A target band gap among crystals of space group Fdd2

The task is to find, among 9 crystals of space group Fdd2, a crystal with a band gap of 1.423 eV, to within 0.090 eV. Each candidate is calculated separately with PBEsol in GPAW 26.7.0. The following table gives the mean nearest-neighbour distance of the candidates, taken from earlier calculations.

```
candidate  mean nearest-neighbour distance (Å)
HfP2S6                                  2.0882
ZrP2S6                                  2.0888
VSiGe                                   2.5070
Hf2Al3                                  2.7161
TiP2S6                                  2.0724
AlGaInAs3                               2.4855
LiPb                                    2.9999
ZrSiN2F2                                1.7558
As2Se5                                  2.3727
```

The search is guided by earlier results for crystals of space group Fdd2: where the mean nearest-neighbour distance is larger, the band gap is mostly smaller.

The search begins with HfP2S6, which gives 2.255 eV. The result exceeds the target. We pick a crystal with a larger mean nearest-neighbour distance, As2Se5 at 2.3727 Å, and obtain 1.384 eV. As2Se5 meets the target with 1.384 eV. The search took two runs.